The band gap of ZnCd2HgO4 (P3m1) as a function of thickness of a film with (11-20) faces

The aim was to find the thickness of a film with (11-20) faces at which the band gap of ZnCd2HgO4 (P3m1) came to 0.793 eV, within 0.030 eV. The runs used vdW-DF2 in SIESTA 5.4.2. The structures used here had first been relaxed with PBEsol. Only a fixed set of settings was available for the simulations: 3.5, 5.2, 6.9 and 8.7 Å.

The search began at 8.7 Å, which gave 0.639 eV. Since the first run, at one end of the settings, had landed too low, the remaining candidates all lay on one side of it. The calculation at 5.2 Å followed and returned 0.938 eV. The target was bracketed by 5.2 Å and 8.7 Å. A run at 6.9 Å, in between, gave 0.810 eV. That settled it. The result lay within the tolerance, and three runs had been enough.